Selection of films that contain oxygen by ionisation energy

Starting from 14 films that contain oxygen, candidates were calculated one by one with vdW-DF2 in SIESTA to find one with an ionisation energy of 7.8 eV, within 0.1 eV. The structures used here had first been relaxed with PBEsol.

The table below lists the band gap of the candidates, taken from earlier calculations.

| candidate | crystal structure | film | band gap (eV) |
|---|---|---|---|
| LuVO4(001) | I4_1/a | 11.0 Å | 2.53 |
| KIO3(010) | P2_1/m | 9.6 Å | 3.31 |
| Mg2SiGeO6(100) | – | 10 Å, Ge at the surface | 2.58 |
| MgGeO3(001) | C2/c | 5.1 Å | 2.73 |
| Pb2O3(010) | Cmcm | 16.6 Å | 1.09 |
| CdSnO3(0001) | R-3 | 15.0 Å | 1.44 |
| Sc2O3(0001) | R-3c | 7.1 Å | 4.81 |
| InGaZnO4(11-20) | R3m | 6.6 Å | 1.65 |
| Mg2TiSiO6(100) | – | 10 Å, Ti at the surface | 3.03 |
| YTaO4(010) | P2/c | 16.3 Å | 4.07 |
| ZnCd2HgO4(11-20) | P3m1 | 3.5 Å | 1.27 |
| In2Ge2O7(110) | C2/m | 15.7 Å | 1.42 |
| Ga2O3(100) | C2/m | 11.9 Å | 2.14 |
| In2O3(001) | C2/m | 19.8 Å | 0.68 |

Earlier results for films that contain oxygen showed that those with a larger band gap mostly had a higher ionisation energy. This guided the choice of candidates.

The first candidate was CdSnO3(0001), with an ionisation energy of 6.6 eV.

To raise the value, a larger band gap was needed. Mg2TiSiO6(100), with a band gap of 3.03 eV, came next and gave 7.0 eV.

The value fell short of the target, so the search moved to a larger band gap, taking YTaO4(010) (4.07 eV). It gave 7.8 eV.

The search ended here, since this crystal was the one being looked for.